The task is to find which of 10 crystals of space group C2/m has a volume per atom of 11.850 Å³, within 0.700 Å³. We shall calculate the volume per atom with PET-MAD-S 1.6 in UPET, taking one candidate after another. The mean atomic mass is already known for all the candidates. It is listed below.

| candidate | mean atomic mass (u) |
|---|---|
| Pd2Rh | 105 |
| Pb5Te4Se | 163 |
| Li2PdPt2SN8 | 47 |
| Sr4ScNbSe8 | 80 |
| Sn5PbSe6 | 106 |
| Sc5GaN6 | 32 |
| Sc3Al2N5 | 26 |
| HfTaC2 | 96 |
| Sc2AlIn3N6 | 45 |
| AlGaS3 | 39 |

For crystals of space group C2/m, earlier results suggest that the volume per atom is mostly larger where the mean atomic mass is higher. This is our guide in choosing the next candidate.

Our first calculation is for Pd2Rh, and it gives 14.494 Å³. Too high. Following the rule of thumb, we move to a lower mean atomic mass and try HfTaC2 (96 u), which gives 11.721 Å³. This is within the tolerance, so this crystal is the one we were looking for.